We searched 13 crystals that contain germanium for an effective electron mass of 0.43 mₑ (tolerance 0.02 mₑ), calculating one candidate after another with PBE in the unnamed code. The minimum direct gap of each candidate is already known from earlier calculations:

```
candidate   structure  minimum direct gap (eV)
Mg2ZnGeO4         R3m                     2.10
GePb3TeSe3         Cm                     0.24
Si3Ge2           R-3m                     0.93
SiGe2Pb3C6       P31m                     0.34
SiGe3Sn4N8         P1                     1.64
Ag2GeS3            Cc                     0.30
SiGeO4           Cmmm                     2.72
Ge2CO6           C222                     3.22
ScInSiGeO7         P1                     3.16
MgGeN2         Pna2_1                     2.61
Lu2Ge2O5        P-3m1                     1.00
Si14GeSn        P-4m2                     0.33
Zn4SiGeO8         I-4                     2.33
```

Earlier results for crystals that contain germanium suggest that the effective electron mass is mostly larger where the minimum direct gap is larger, and the search uses this as a guide. We began with SiGe2Pb3C6, which gives 0.07 mₑ. Too low. A larger minimum direct gap should help, so Ge2CO6 (3.22 eV) comes next, giving 0.48 mₑ. A linear estimate from the last two points suggests a minimum direct gap near 2.87 eV. The closest remaining candidate is SiGeO4, at 2.72 eV, giving 0.32 mₑ. The last two results, taken on a straight line, point to a minimum direct gap near 3.06 eV. Next is ScInSiGeO7, closest at 3.16 eV. It gives 0.44 mₑ. This crystal matches the target of 0.43 mₑ, and the search stops.